In2Co (Fddd): adjusting pressure to reach a chosen density

Goal: find the pressure at which the density of In2Co (Fddd) reaches 9.61 g/cm³, within 0.04 g/cm³. We run PBEsol calculations in the unnamed plane-wave code. The setup allows runs at 0, 2.5, 5, 7.5 and 10 GPa and at no other settings.

We start at 5 GPa and get 9.44 g/cm³.

The value so far is too low. Since pressure raises the density, the next run moves to 7.5 GPa, which gives 9.62 g/cm³.

This is within the tolerance, so the search stops here.